**The density of Ta3WMo2 (Amm2) as a function of strain along [010] under uniaxial stress**

For Ta3WMo2 (Amm2), the strain along [010] under uniaxial stress is sought at which the density equals 15.292 g/cm³ to within 0.007 g/cm³. The calculations employ EAM and were run in LAMMPS. Calculations can be carried out only at the following settings: -2.25, -1.5, -0.75 and 0 %.

The initial run was made at 0 % and produced 15.202 g/cm³. The value obtained so far is too low. Since stretching a crystal usually lowers its density, the next run was made at −1.5 %, which gives 15.279 g/cm³. The last step went in the right direction but not far enough, so the next run was made further on, at −2.25 %. It gave 15.315 g/cm³. The search ends without a setting that satisfies the tolerance. The target of 15.292 g/cm³ falls between the results for the adjacent settings −2.25 % and −1.5 %, and both remain outside the tolerance. Of these, −1.5 % comes closest, giving 15.279 g/cm³. A straight line between the two results would reach the target at about −1.77 %.